Problem: find one of 12 films with (001) faces that contain sulfur with an electron affinity of 4.20 eV, allowing 0.09 eV. Calculations use HSE06@PBE in GPAW 26.7.0, one candidate at a time. All structures had been relaxed with r2SCAN before these calculations were made.

The table lists the band gap of every candidate, taken from earlier calculations.

```
candidate       crystal structure    film  band gap (eV)
RuS2(001)                    Pnnm  19.8 Å           0.96
Na3SbS4(001)                I-43m  17.8 Å           3.10
Li2SO4(001)                P2_1/c   7.9 Å           7.45
BaMoS4(001)                I4_1/a  16.2 Å           2.15
Na4ZnCdS4(001)               I222  10.9 Å           3.14
ZnS(001)                 P4_2/mnm  11.4 Å           3.58
AlGaS3(001)                  C2/m   6.8 Å           3.09
Pb4TeSe2S(001)               C2/m  21.3 Å           1.03
CsGaS2(001)                  C2/c  11.0 Å           3.82
MgS(001)                rock salt   7.8 Å           3.84
PbS(001)                rock salt  14.8 Å           1.23
SnS2(001)                   Fd-3m   5.3 Å           2.22
```

In earlier results for films with (001) faces that contain sulfur, crystals with a larger band gap mostly have a smaller electron affinity. This rule, which applies to films with (001) faces that contain sulfur, directs the search. Start with ZnS(001). The result is 3.29 eV. The result is below target, so a smaller band gap is called for. BaMoS4(001) has 2.15 eV and comes out at 4.18 eV. The search therefore ends with this crystal.